Runs at different values of the strain along [1-100] under uniaxial stress were performed with PBE in VASP 6.6.1 in order to bring the band gap of SiC (wurtzite) to 2.24 eV, within 0.02 eV. The settings accessible to the calculations are restricted to -3, -2, -1 and 0 %.

The search is started at 0 %, which yields 2.30 eV.

Since the value at the extreme setting used first was too high, the search was continued on the only remaining side, with -1 %. A value of 2.20 eV was obtained. The results for -1 % and 0 %, two adjacent settings, lie on either side of 2.24 eV, and both lie outside the tolerance. -1 % gives the closest value, 2.20 eV. A linear estimate between the two results places the target at about -0.6 %.